Which of these 9 crystals of space group I-42m has an onset of strong absorption of 3.221 eV, within 0.070 eV? I calculated the onset of strong absorption one candidate at a time with PBEsol in GPAW. The table lists the band gap of each candidate, known from previous calculations.

```
candidate   band gap (eV)
ZnCu2GeS4             0.4
ZrZnAg2Se4            0.9
Mg2InAgS4             1.6
CdCu2SiSe4            0.3
Zr3HfO8               4.1
ZrZnCu2Se4            0.8
CdCu2SiTe4            0.4
Li2GaInS4             2.0
GaInAg2S4             0.3
```

The choice leans on earlier results for crystals of space group I-42m, where a larger band gap has mostly meant a higher onset of strong absorption.

Starting with Zr3HfO8, the calculated onset of strong absorption is 4.593 eV.

That's too high, so next is a crystal with a smaller band gap: Li2GaInS4, at 2.0 eV. It gives 3.206 eV.

So this crystal is the one, and no further candidates need checking.